Finding the biaxial strain in the (0001) plane at which the density of HfSn4Se10 (P-3m1) is 6.097 g/cm³, within 0.010 g/cm³, took several rev-vdW-DF2 calculations in VASP, which I describe below. I should add that I can only run the calculations at -1.5, -0.75, 0, +0.75 and +1.5 % and at nothing in between.

The first run, at 0 %, gave 6.125 g/cm³. The value so far was too high, and since stretching a crystal usually lowers its density, the next setting had to lie on the side that corrects this. I chose +0.75 %, which gave 6.077 g/cm³. The search ended without a match. The target of 6.097 g/cm³ lies between the results for the neighbouring settings 0 % and +0.75 %, but neither comes within the tolerance. +0.75 % is the closer one, giving 6.077 g/cm³. Interpolating linearly between the two, the target would be reached at about +0.44 %.